Using Quantum ESPRESSO at the rVV10 level, we search for the strain along [0001] under uniaxial stress at which the density of Bi2TeSe2 (R-3m) equals 7.202 g/cm³ within 0.007 g/cm³. Runs could be performed exclusively at 0, +1.2, +2.4 and +3.6 %, and no intermediate settings were considered.

At 0 %, the first result is 7.337 g/cm³. The value obtained so far is too high. Since stretching a crystal usually lowers its density, the next run used +2.4 %, which gave 7.248 g/cm³. A linear estimate from the last two runs gives about +3.6 %. The nearest setting that can be used is +3.6 %, yielding 7.200 g/cm³. This value lies within the tolerance, and the search therefore ends after three runs.